**Screening crystals that contain germanium for a target effective hole mass**

In this exercise, we search 12 crystals that contain germanium for one with an effective hole mass of 0.516 mₑ, to within 0.050 mₑ. Each candidate is calculated separately with LDA in CP2K. For the geometry, we used structures that had already been relaxed with r2SCAN.

Earlier calculations give the band gap of each candidate, listed in the table below.

| candidate | band gap (eV) |
|---|---|
| Zn3SiGe2C3S3 (P31c) | 1.4 |
| Si8Ge7C (C2) | 0.4 |
| Zr3Ge3N8 (C2) | 1.5 |
| Si11Ge (P3m1) | 0.4 |
| Si7Ge3 (R3m) | 0.5 |
| Si5Ge6Sn (Pm) | 0.3 |
| SiGe3Sn2N8 (Pm) | 1.5 |
| Si13Ge (Cm) | 0.5 |
| Si3Ge2SnN8 (Pm) | 2.7 |
| Ge3N4 (P31c) | 2.4 |
| Zn4SiGeSn2N8 (P1) | 1.5 |
| Si4Ge5Sn (Cm) | 0.3 |

Earlier results for crystals that contain germanium show that those with a larger band gap mostly have a larger effective hole mass. We use this to guide the choice. Our first run is for Si4Ge5Sn, which gives 0.120 mₑ. That is too low, so the next candidate should have a larger band gap: Si7Ge3, with 0.5 eV. It gives 0.176 mₑ. Since we are below the target, we move to a larger band gap and try Zn3SiGe2C3S3, with a band gap of 1.4 eV. This gives 0.509 mₑ. This is within the tolerance, so this crystal is the one we were looking for.